Goal: find the share of Se replaced by O at which CaSe (rock salt) has a volume per atom of 14.0 Å³, within 0.6 Å³. We use PBEsol calculations in VASP 6.6.1. Values are available at 0, 25, 50, 75 and 100 %. Other settings have no entries.

We start at 25 %. This gives 23.0 Å³.

The result is above the target. A second run at 0 % shows the direction. It gives 25.4 Å³.

The last step led away from the target. We turn back and run at 50 %. This gives 20.2 Å³.

The last step helped, but not enough. Next is 100 %. It gives 13.6 Å³.

That is within the tolerance. In total the search took four runs.